## Searching crystals that contain tellurium for a wanted density of states near the Fermi level

To find a density of states near the Fermi level of 0.363 states/eV per atom within 0.010 states/eV per atom among 8 crystals that contain tellurium, we calculated the candidates one at a time with PBE in PySCF. All geometries were relaxed with PBE+D3(BJ) first, and the values here were calculated on those. The table below gives the known mean atomic mass of each candidate.

| candidate | structure | mean atomic mass (u) |
|---|---|---|
| ReWTe3S | P3m1 | 131 |
| NbWTeS3 | P3m1 | 83 |
| ReWTe2Se2 | P-6m2 | 131 |
| ReMoTe3S | P3m1 | 116 |
| NbWTe2S2 | P3m1 | 99 |
| NbTeS | R3m | 84 |
| PtSnTe4 | P2/m | 137 |
| ZrTeSe | P3m1 | 99 |

Earlier results for crystals that contain tellurium show that those with a higher mean atomic mass mostly have a lower density of states near the Fermi level. This helps decide which candidate to try next. The search begins with NbWTeS3, at 0.724 states/eV per atom. That is too high, so next comes a crystal with a higher mean atomic mass: ReMoTe3S, at 116 u. It gives 0.528 states/eV per atom. The result is above the target, so the next candidate should have a higher mean atomic mass. ReWTe3S, with 131 u, comes out at 0.510 states/eV per atom. Too high. We move to a higher mean atomic mass and try PtSnTe4 (137 u), which gives 0.359 states/eV per atom. This crystal is the one we were after, and the search ends.